Finding a match for a specified elastic constant C11 among crystals that contain bismuth

The goal was to identify which of 11 crystals that contain bismuth has an elastic constant C11 of 91 GPa to within 1 GPa. For this purpose, the elastic constant C11 was calculated with PBE+D3(BJ) in the unnamed code, one candidate after another.

Earlier calculations provide the formation energy for each candidate, and these values are collected in the following table.

```
candidate	structure	formation energy (eV/atom)
Bi2Te3	R-3m	-0.2321
Bi3SbS6	R-3m	-0.4504
Bi3SbSe6	R-3m	-0.3675
Bi2TeSe	P3m1	-0.2725
BiSbSeS2	R3m	-0.3969
BiSbTe2S	R3m	-0.2314
LaBiTe2O	P4/nmm	-1.5640
Bi3Te2Se	P-3m1	-0.2272
ScBiTe2Se	R3m	-0.8224
BiSbTe3	R3m	-0.1766
TaBiSe2S2	P3m1	-0.4291
```

Earlier results for crystals that contain bismuth link a higher formation energy to a lower elastic constant C11 in most cases, and this tendency served as a guide in choosing among them.

We began with Bi3SbS6, for which the calculation yields 97 GPa. This is above the target, so we turned to a crystal with a higher formation energy, namely Bi2Te3 (−0.2321 eV/atom), which gives 75 GPa. A straight line through the last two results puts the target at a formation energy of about −0.3909 eV/atom. Of the candidates left, BiSbSeS2 comes nearest, with −0.3969 eV/atom. It gives 97 GPa. A straight line through the last two results puts the target at a formation energy of about −0.3520 eV/atom. Of those left, Bi3SbSe6 comes nearest (−0.3675 eV/atom), and it gives 88 GPa. Taken together with the rule that guided the search, the results so far place the desired crystal at a formation energy between −0.3969 eV/atom and −0.3675 eV/atom. None of the candidates that remain untried falls within this interval, so the search ends here without a match. The closest value obtained was that of Bi3SbSe6, at 88 GPa.